### MgGeO3 (C2/m): electron affinity controlled by thickness of a film with (100) faces

Target: an electron affinity of 4.58 eV ± 0.01 eV for MgGeO3 (C2/m). Setting varied: thickness of a film with (100) faces. Method: PBEsol, run in VASP. Runs are possible only at the following settings: 5.3, 10.7, 16 and 21.3 Å.

Starting at 16 Å, the result is 4.52 eV.

The result falls short of the target. A second run, at 5.3 Å, shows the direction and gives 4.64 eV.

With the target between the results at 5.3 Å and 16 Å, the next setting is 10.7 Å, giving 4.58 eV.

This meets the target: 10.7 Å gives 4.58 eV, after three runs.